## Searching films with (100) faces for a target surface energy

The question is which of 10 films with (100) faces has a surface energy of 1.123 J/m², within 0.020 J/m². We calculate the surface energy one candidate at a time with Stillinger-Weber in LAMMPS. For each candidate, the mean nearest-neighbour distance from earlier calculations is listed below.

```
candidate,crystal structure,film,mean nearest-neighbour distance (Å)
ZnHgSe2(100),Pna2_1,14.3 Å,2.50
ZnCd2S3(100),C2,6.0 Å,2.42
ZnCd2Se2S(100),I-4m2,10.5 Å,2.50
Zn4CdSe5(100),I-4m2,8.2 Å,2.47
Zn2CdS3(100),Cmc2_1,11.9 Å,2.37
Cd4HgS5(100),I-4m2,8.4 Å,2.53
CdHg4S5(100),Imm2,8.3 Å,2.53
CdHg2Se2S(100),Cmc2_1,6.4 Å,2.57
Cd5TeSe2S2(100),Imm2,8.6 Å,2.58
Cd6TeS5(100),C2,12.6 Å,2.55
```

Earlier results for films with (100) faces show that a larger mean nearest-neighbour distance mostly goes with a lower surface energy. We use that to guide the choice.

Our first run is on Cd5TeSe2S2(100), which gives 0.758 J/m².

We fell short, so the next pick has a smaller mean nearest-neighbour distance. That is ZnCd2S3(100), with 2.42 Å, giving 1.002 J/m².

Below target, so on to Zn2CdS3(100), where the mean nearest-neighbour distance is smaller (2.37 Å). It gives 1.128 J/m².

That matches the target of 1.123 J/m², and the search ends with this crystal.